The question here is at which pressure the lattice parameter a of Ga4SeS3 (P3m1) reaches 3.574 Å, within 0.007 Å. It is answered with PBE+D3(BJ) calculations in Quantum ESPRESSO. For this question the available runs cover 0, 1, 2 and 4 GPa only.

The search begins at 0 GPa, where the result is 3.632 Å. Given that pressure usually shortens the lattice parameters, a result that is too high calls for a move toward 2 GPa. The run there gives 3.594 Å. By a linear estimate from the last two runs, the target should lie near 3.1 GPa. Using the closest available setting, 4 GPa, gives 3.559 Å. This search does not end in a match. The results for the neighbouring settings 2 GPa and 4 GPa lie on either side of the target of 3.574 Å, each outside the tolerance. The nearer is 4 GPa at 3.559 Å. By linear interpolation, the target corresponds to about 3.1 GPa.